# Silver-doped crystals: screening for a target substitution energy

Of 13 silver-doped crystals, the one whose substitution energy equals 8.158 eV to within 0.300 eV is to be identified. Calculations are done singly, with PBE using the unnamed plane-wave code.

Earlier calculations provide the distance to the site's neighbours for every candidate, as given in the following table.

```
candidate	crystal structure	defect	mean distance to neighbours (Å)
Cd8Au5	I-43m	Ag-doped, cell of 26 atoms	3.09
Pb6Te2SeS3	P2/m	Ag-doped, cell of 24 atoms	3.11
GaHg2PtPb2	R-3m	Ag-doped, cell of 24 atoms	3.02
ZnSiAs2	R3m	Ag-doped, cell of 28 atoms	2.51
Si2GeO6	C2	Ag-doped, cell of 36 atoms	1.99
Zn2SiSnO6	R3	Ag-doped, cell of 40 atoms	2.19
ZrTi3Si4	Pm	Ag-doped, cell of 32 atoms	2.72
TaRe	Cmmm	Ag-doped, cell of 32 atoms	2.84
MgGeO3	R-3	Ag-doped, cell of 40 atoms	2.27
ZnCd2HgSe4	Cm	Ag-doped, cell of 32 atoms	2.65
Zn7CdS8	P3m1	Ag-doped, cell of 64 atoms	2.48
AlCuSiSe4	Ama2	Ag-doped, cell of 42 atoms	2.61
MgRuSn4	I4/mcm	Ag-doped, cell of 24 atoms	2.99
```

Among silver-doped crystals, a larger distance to the site's neighbours has in earlier results mostly gone with a lower substitution energy, and the selection is made accordingly. For Ag-doped Zn7CdS8, the first candidate, the calculation gave 1.644 eV. Too low. Following the rule of thumb, Ag-doped Si2GeO6 was chosen next for its smaller distance to the site's neighbours of 1.99 Å, and it gave 8.274 eV. The result matches the target of 8.158 eV, so this is the crystal that was looked for. The search took two runs.